### Matching a chosen volume per atom within crystals that contain indium

We are looking for a crystal with a volume per atom of 25.1 Å³, give or take 0.3 Å³, among 12 crystals that contain indium. Each candidate is calculated in turn with PBE+D3(BJ), using the unnamed code. Known values of mean atomic mass for all candidates:

\begin{tabular}{lrr}
\hline
candidate & structure & mean atomic mass (u) \\
\hline
ScInCS & P3m1 & 51.0 \\
Ga4In2SeS5 & Cm & 62.3 \\
Ga2In2TeSe3 & Cm & 91.7 \\
In2BiSb & P4mm & 140.1 \\
GaInSeS & P3m1 & 73.9 \\
ScInSiS & P3m1 & 55.0 \\
InBiSb2Te6 & R3m & 133.3 \\
ScInGeS & P3m1 & 66.1 \\
NaInCl4 & P3m1 & 46.6 \\
Ga3InTe4 & P3m1 & 104.3 \\
In2Te3 & R-3m & 122.5 \\
InAuBr4 & P3m1 & 105.2 \\
\hline
\end{tabular}

As a guide: in earlier results for crystals that contain indium, a higher mean atomic mass usually came with a larger volume per atom.

First up is ScInGeS, which gives 24.4 Å³. The value falls short, so we pick GaInSeS, with a higher mean atomic mass of 73.9 u. Result: 25.2 Å³. This is the crystal we were looking for, so the search stops here.